**Exercise: searching crystals that contain strontium for a wanted elastic constant C12**

This example searches among 13 crystals that contain strontium. The goal is an elastic constant C12 of 43 GPa, within 3 GPa. Each run calculates one candidate with PBEsol in VASP 6.6.1. Each candidate's mean nearest-neighbour distance is known from earlier calculations and is shown in the table.

\begin{tabular}{lr}
\hline
candidate & mean nearest-neighbour distance (Å) \\
\hline
BaSrHf2O6 (I-42m) & 2.20 \\
SrMg2AlIn (I4mm) & 2.92 \\
Sr2TiGeO6 (Fm-3m) & 2.07 \\
SrZn2N2 (P-3m1) & 2.22 \\
SrPdPtAs2 (P4/nmm) & 2.67 \\
BaSrTi2O6 (P4/mmm) & 2.13 \\
Sr2ScNbO6 (Fm-3m) & 2.16 \\
K4SrSe2I2 (P4/mmm) & 3.18 \\
SrCuH3 (cubic perovskite) & 2.01 \\
SrAs (P-62m) & 2.85 \\
Sr2PCl (R-3m) & 3.02 \\
SrMgSe2 (P4/mmm) & 2.95 \\
SrClF (P4/nmm) & 2.67 \\
\hline
\end{tabular}

Earlier results for crystals that contain strontium show that those with a larger mean nearest-neighbour distance mostly have a lower elastic constant C12. We use this to choose the next candidate. The first candidate is SrZn2N2. Its elastic constant C12 comes out as 57 GPa. The value is above the target. The next candidate should have a larger mean nearest-neighbour distance. We take SrPdPtAs2, whose mean nearest-neighbour distance is 2.67 Å. The result is 84 GPa. The value for SrPdPtAs2 went away from the target. The mean nearest-neighbour distance is clearly not the only factor. The search continues. We are too high. A crystal with a larger mean nearest-neighbour distance should help. K4SrSe2I2 has 3.18 Å and gives 15 GPa. By a linear estimate, the target needs a mean nearest-neighbour distance of about 2.97 Å. The nearest crystal left is SrMgSe2, with 2.95 Å. Its value is 42 GPa. This is the crystal sought. We found it after four runs.